# A crystal with a target Young's modulus among crystals of space group P-6m2

Here 12 crystals of space group P-6m2 are screened for a Young's modulus of 563.9 GPa, within 10.0 GPa. The Young's modulus of each candidate is computed separately with PBEsol in VASP 6.6.1.

For each candidate, the volume per atom is available from earlier calculations. The table that follows gives these values.

```
candidate  volume per atom (Å³)
NaSr2AsI2                 34.72
Ta2W3C5                   10.69
Zr2TiNbN4                 10.81
CaScSiH                   18.57
NiPtRu2                   13.16
Sc5GaN6                   12.85
Al2CuAgO4                 10.44
NiCu3                     11.06
KSr2AsI2                  37.01
CuRu5                     13.15
RbSr2AsI2                 38.16
Ga2CuAgO4                 11.44
```

Within crystals of space group P-6m2, earlier results show a trend. Those whose volume per atom is larger mostly have a Young's modulus that is lower. This trend guides which candidate is taken next.

The search starts with NiCu3, which gives 177.1 GPa.

A result that is too low calls for a smaller volume per atom. The candidate Ta2W3C5 has 10.69 Å³. It yields 570.2 GPa.

This crystal is therefore the one that was sought.